At which biaxial strain in the (0001) plane does the minimum direct gap of Si (P6_3/mmc) reach 0.981 eV, within 0.030 eV? Calculations with r2SCAN in GPAW answer this. Calculations are available only at the following settings: 0, +1, +2 and +3 %.

Starting at +3 %, we find 0.797 eV. A value that is too low at the very edge of the range leaves only one side to search. Of the settings on that side, +2 % comes next. It gives 0.981 eV. The target of 0.981 eV is thus met within the tolerance, and the search ends.